# Determination of the share of Si replaced by Ge at which Si5SnC6 (Cm) attains a given lattice parameter b

For Si5SnC6 (Cm), the lattice parameter b depends on the share of Si replaced by Ge. The aim is to find the setting that gives 3.16 Å within a tolerance of 0.01 Å, and PBEsol calculations in GPAW 26.7.0 are used for this. Only a limited set of settings is available for the calculations, namely 0, 20, 60, 80 and 100 %.

First, the calculation is carried out at 20 %. The result is 3.19 Å. The value exceeds the target, but one run does not show which way to go. A further run at 80 % is made, and 3.27 Å is obtained. The last step went the wrong way, so the setting is moved to the other side, to 0 %. This gives 3.16 Å. The target of 3.16 Å is thus met at 0 %, where 3.16 Å is obtained. In all, three runs were needed.